## Determination of the biaxial strain in the (0001) plane that yields a prescribed volume per atom in BN (P6_3/mmc)

The aim is a volume per atom of 8.92 Å³ for BN (P6_3/mmc), with a tolerance of 0.06 Å³. The required biaxial strain in the (0001) plane is located by a series of LDA calculations in Quantum ESPRESSO. The settings considered here are restricted to -3, -1.5, 0, +1.5 and +3 %.

Starting at +3 %, the calculation gives 9.31 Å³. It is known that stretching a crystal usually gives it more volume. With the current value too high, the calculation was therefore repeated at +1.5 %, which yielded 9.04 Å³.

Although the value moved toward the target, it did not reach it, and the search is continued at 0 %, which gives 8.75 Å³. The results for 0 % and +1.5 % lie on either side of 8.92 Å³, and no other settings are available between them. Since both miss the tolerance, the search is concluded without success. The closer result, 9.04 Å³, belongs to +1.5 %, and a linear estimate places the target near +0.9 %.

The calculations are summarised below in the order of their execution.

```
strain (%)  volume per atom (Å³)
3                           9.31
1.5                         9.04
0                           8.75
```